Goal: a formation energy of −2.301 eV/atom ± 0.090 eV/atom among 11 crystals of space group Cc. Candidates are calculated one by one (PBE, VASP).

Earlier calculations give the mean nearest-neighbour distance of each candidate:

| candidate | mean nearest-neighbour distance (Å) |
|---|---|
| NbBiO5 | 1.97 |
| TaSbO5 | 1.94 |
| BiSbTe3 | 2.94 |
| HfSi2N4 | 1.77 |
| AlIn2As3 | 2.55 |
| Al3As2P | 2.42 |
| Sr2Hf2Pb2As | 2.91 |
| YMg2PO6 | 1.82 |
| YNbMn2O6 | 2.00 |
| Si2Ge3Sn | 2.46 |
| Al2GaInSb2As2 | 2.57 |

Guide: for crystals of space group Cc, earlier results show a higher formation energy mostly where the mean nearest-neighbour distance is larger.

The first run, for Sr2Hf2Pb2As, gives −0.401 eV/atom. Too high, hence YNbMn2O6, with mean nearest-neighbour distance 2.00 Å, which is smaller. It gives −2.353 eV/atom. So this crystal is the one sought.